The question for SiGeO4 (P321) is at which pressure its band gap reaches 6.05 eV, within 0.02 eV. We answer it with HSE06@PBE calculations in GPAW 26.7.0. Structural relaxation was done separately and earlier, with r2SCAN. Keep in mind that the calculations can only be done at 0, 3, 6 and 9 GPa.

Our first run is at 6 GPa. It comes out at 6.16 eV. Since the result is too high and a single run gives no direction, we add a run at 9 GPa, which gives 6.24 eV. The straight line through the two most recent runs hits the target around 1.9 GPa. At 3 GPa, the nearest available setting, we get 6.04 eV. That result is within the tolerance, which wraps up the search after three runs.

The runs described above are gathered in the following table, listed in the order they were run.

| pressure (GPa) | band gap (eV) |
|---|---|
| 6 | 6.16 |
| 9 | 6.24 |
| 3 | 6.04 |